**Picking one of the crystals that contain germanium by its mean nearest-neighbour distance**

We want to find, among 11 crystals that contain germanium, one with a mean nearest-neighbour distance of 1.83 Å, give or take 0.03 Å. I calculate the mean nearest-neighbour distance with optB86b-vdW in VASP for one candidate after the other. Here are the candidates with their mean atomic masses, which are known in advance:

| candidate | structure | mean atomic mass (u) |
|---|---|---|
| HfNbGe2 | P4/mmm | 104.16 |
| Si3Ge | C2/m | 39.22 |
| GeO | P4/nmm | 44.31 |
| Ru4GeB | P4mm | 81.29 |
| GeSn2C | P3m1 | 80.52 |
| TiNi4Ge3 | Im-3m | 62.57 |
| GeSn | C2/m | 95.67 |
| CoPd3Si3Ge | Pm | 66.88 |
| Zr2SiGeO8 | Cmm2 | 34.26 |
| Si2GeSnO8 | P2/m | 31.29 |
| NiPdSiGe | Pmm2 | 66.46 |

For crystals that contain germanium, earlier results suggest that the mean atomic mass and the mean nearest-neighbour distance mostly rise together: a higher mean atomic mass tends to mean a larger mean nearest-neighbour distance. I chose the candidates with this in mind. First came Si3Ge. Its mean nearest-neighbour distance came out at 2.37 Å. Since the result is above the target, I moved to a lower mean atomic mass and took Si2GeSnO8 (31.29 u), which gave 1.83 Å. Since that is close enough to 1.83 Å, this crystal is the one the search was meant to find, and the search ends after two runs.